Selection of a crystal with a given change in volume per atom from gallium-doped crystals that contain palladium

Which of 12 gallium-doped crystals that contain palladium has a change in volume per atom of -0.853 %, within 0.070 %? The change in volume per atom is calculated with PET-OMAD-S in UPET 0.3.1, one candidate at a time. For each candidate, the distance to the site's neighbours from earlier calculations is given in the table below.

| candidate | crystal structure | defect | mean distance to neighbours (Å) |
|---|---|---|---|
| Pd4SiGe | P-6 | Ga-doped, cell of 36 atoms | 2.602 |
| Ni3Pd2Pt3Si4 | Pm | Ga-doped, cell of 24 atoms | 2.474 |
| PdPtSiGe | P2_1/m | Ga-doped, cell of 32 atoms | 2.658 |
| ScPd6Sb | P4/mmm | Ga-doped, cell of 32 atoms | 2.763 |
| HgPd | P4/mmm | Ga-doped, cell of 32 atoms | 2.821 |
| Al3Pd2 | P-3m1 | Ga-doped, cell of 30 atoms | 2.566 |
| LiPdPt6 | P4/mmm | Ga-doped, cell of 32 atoms | 2.725 |
| PdSi | P2_13 | Ga-doped, cell of 32 atoms | 2.780 |
| ZnAl4Pd | I222 | Ga-doped, −1.2% biaxial strain in the (100) plane, cell of 24 atoms | 2.643 |
| PdPt3Si4 | Pm | Ga-doped, cell of 32 atoms | 2.641 |
| Pd | fcc | Ga-doped, cell of 27 atoms | 2.715 |
| PdPb2 | I4/mcm | Ga-doped, cell of 24 atoms | 3.323 |

Among gallium-doped crystals that contain palladium, those with a larger distance to the site's neighbours have mostly been found to have a smaller change in volume per atom. The choice is guided accordingly.

The search is begun with Ga-doped ZnAl4Pd, for which 0.404 % is obtained.

Since the result is too high, a larger distance to the site's neighbours is required. The candidate Ga-doped HgPd (2.821 Å) gives -0.811 %.

The target, -0.853 %, is met by this crystal, which is therefore the one sought.